**Finding the share of W replaced by Hf that gives W3MoN4 (Pmn2_1) a wanted lattice parameter c**

Using PET-OMat-S in UPET, we calculate the lattice parameter c of W3MoN4 (Pmn2_1) at several values of the share of W replaced by Hf until it reaches 5.16 Å, within 0.01 Å. Calculations are available only at 0, 33.3, 50, 83.3 and 100 %, so the answer has to be chosen from among these settings.

We begin at 0 % and obtain 4.95 Å.

We started at one end of the available settings, and the value there is too low. Only the settings on the opposite side can help, so the next run uses 33.3 % and yields 5.05 Å.

On a straight line through the last two points, the target lies at about 70 %. The closest setting we can use is 83.3 %, and there the result is 5.16 Å.

Since this lies within the tolerance of the target value, we stop here, having made three runs in total.